Which pressure gives CoRuSi4 (R-3m) the wanted lattice parameter c

Target: a lattice parameter c of 39.15 Å ± 0.04 Å for CoRuSi4 (R-3m), by adjusting the pressure. Calculations: PET-OMat-S, UPET 0.3.1. Runs are restricted to 0, 5, 10, 15 and 20 GPa, and no other settings can be requested.

The search begins at 0 GPa, with a result of 39.99 Å. The current result is too high, and pressure usually shortens the lattice parameters. The search therefore moves to 5 GPa and obtains 39.78 Å.

From a linear estimate the target lies at about 20.0 GPa. Running at the nearest setting, 20 GPa, yields 39.17 Å. This meets the target of 39.15 Å within tolerance, and the search ends after three runs in total.